At which biaxial strain in the (001) plane does the volume per atom of SiGe5 (Imm2) reach 22.6 Å³, within 0.1 Å³? Calculations with PET-OMAD-S in UPET 0.3.1 answer this question. For this search, the permitted settings are -0.75, 0, +0.75 and +1.5 % and no others.

Starting at 0 %, the calculation yields 22.2 Å³. It is known that stretching a crystal usually gives it more volume. As the current value is too low, the next setting is +1.5 %, and it gives 22.6 Å³. Since the result falls within the tolerance of the target, the search ends.